The question is which of 12 crystals of three elements has a band gap of 5.0 eV, within 0.1 eV. I calculated the band gap one candidate at a time with PBE+D3 in Quantum ESPRESSO. Here is the volume per atom for each candidate, taken from earlier calculations:

| candidate | volume per atom (Å³) |
|---|---|
| MgCO3 (R-3c) | 9.5 |
| GaInS2 (R3m) | 24.1 |
| GeSiC2 (P-4m2) | 11.2 |
| Zn5CdTe6 (P3m1) | 29.5 |
| Al2SbAs (P-4m2) | 26.2 |
| Zn2AsI (P3m1) | 27.5 |
| GaAlN2 (P-4m2) | 11.0 |
| SiPbC2 (P-4m2) | 13.9 |
| MgZnO2 (P4/mmm) | 9.7 |
| Zn4SeS3 (P-43m) | 20.2 |
| Ca3PN (Pm-3m) | 20.5 |
| AlInP2 (P3m1) | 23.1 |

In earlier results for crystals of three elements, the ones with a larger volume per atom mostly had a smaller band gap, which is what I used here.

1. The first run, on Zn2AsI, gives 0.3 eV.
2. That is too low. The next candidate has a smaller volume per atom. It is MgCO3, at 9.5 Å³, and it gives 5.0 eV.

This is the one, and the search ends here.